# Which of the crystals that contain phosphorus meets the density requirement

We look for a crystal with a density of 3.9 g/cm³, within 0.1 g/cm³, among 11 crystals that contain phosphorus. Candidates are calculated one at a time with PBE+D3(BJ), using SIESTA. The known mean atomic mass of all candidates is listed below.

| candidate | mean atomic mass (u) |
|---|---|
| GaAlP2 (R3m) | 40 |
| BaLiP (P-62m) | 58 |
| B3PN2 (Imm2) | 15 |
| In3SbAsP (Cm) | 95 |
| Al3BP4 (P-43m) | 27 |
| B3P2N (Imm2) | 18 |
| GaInP2 (P3m1) | 62 |
| Al2SbP (P3m1) | 52 |
| GaIn2SbP2 (P3m1) | 81 |
| Al2PN (P3m1) | 25 |
| Al6Ga2SbP7 (Cm) | 40 |

Since earlier results for crystals that contain phosphorus mostly pair a higher mean atomic mass with a higher density, the mean atomic mass of each candidate serves as a guide to its density. First, GaIn2SbP2 is calculated, giving 4.9 g/cm³. This is too high, so the next candidate has a lower mean atomic mass: Al2SbP, whose mean atomic mass is 52 u. It gives 3.5 g/cm³. The result is below the target. We therefore move to a crystal with a higher mean atomic mass, namely GaInP2 (62 u), which gives 4.4 g/cm³. From the last two results, a straight line reaches the target at a mean atomic mass of roughly 56 u. The remaining candidate closest to this is BaLiP, at 58 u, and it gives 3.9 g/cm³. This crystal meets the requirement, and the search ends here.